Aim: find the strain along [100] under uniaxial stress at which In3Sb2As (Imm2) has a uniaxial stress of 0.34 GPa, within 0.08 GPa. Method: PBE, run in the unnamed code. The available settings are -1.5, -0.75, +0.75 and +1.5 %, and no others.

The first run, at +1.5 %, gives 0.73 GPa. +0.75 % is tried next because the value so far is too high and more stretching needs more tensile stress. The result is 0.37 GPa. The result is within the tolerance. The search is complete after two runs.